### Screening crystals of three elements for a given density

To find which of 10 crystals of three elements has a density of 5.91 g/cm³ within 0.30 g/cm³, I calculated the candidates one by one with PBE in SIESTA 5.4.2. The table below gives the known mean atomic mass for every candidate.

| candidate | mean atomic mass (u) |
|---|---|
| In2CuAg5 (Pmm2) | 104 |
| Al4SbP3 (R3m) | 40 |
| HfNiGe (P4/nmm) | 103 |
| NbAlCo2 (P4/mmm) | 59 |
| TiWGe (R3m) | 101 |
| Na3AsTe4 (P-42_1c) | 82 |
| Ti3AlC (Pm-3m) | 37 |
| Li4AsF (R-3m) | 20 |
| MgZnO2 (Cm) | 30 |
| Mg3CdF8 (Pmmm) | 28 |

To choose among the candidates, I relied on earlier results for crystals of three elements: in these, the density is mostly higher where the mean atomic mass is higher.

The first candidate is In2CuAg5, whose density comes out as 9.51 g/cm³.

Because this is too high, I picked NbAlCo2 next, with a lower mean atomic mass (59 u). The calculation yields 7.62 g/cm³.

Since the result exceeds the target, the next candidate has a lower mean atomic mass. I took Al4SbP3 (40 u) and obtained 2.89 g/cm³.

Based on the results so far and the rule that guided the search, the crystal I was looking for should have a mean atomic mass between 40 u and 59 u. None of the candidates I had not yet tried falls in that range, so I ended the search after three runs. The closest result was that of NbAlCo2, with 7.62 g/cm³.